We calculate the lattice parameter a of 10 crystals of space group P2/m one after another, with rev-vdW-DF2 in Quantum ESPRESSO, until one lands within 0.04 Å of 6.72 Å.

The following list shows the mean atomic mass, known for all candidates.

```
candidate,mean atomic mass (u)
CdPbCl4,77
TaSnS4,71
ZrPdSe4,86
ZrHfTi2Te8,116
SnPbCl4,78
Zr2HfNbSe8,90
GeSnSb4Te8,121
PtReS4,85
ZrHfTa2Se8,105
MoSnSe4,88
```

Among crystals of space group P2/m, earlier results show that a higher mean atomic mass mostly goes with a larger lattice parameter a. This guides the choice.

1. The candidate SnPbCl4 goes first and gives 5.71 Å.
2. Since the value is too low, we choose ZrHfTa2Se8, whose mean atomic mass is higher at 105 u. Its result is 6.25 Å.
3. The value is too low. Next comes ZrHfTi2Te8, with a higher mean atomic mass of 116 u, and it gives 6.70 Å.

The result for ZrHfTi2Te8 comes out at 6.70 Å, close enough to 6.72 Å, and ends the search.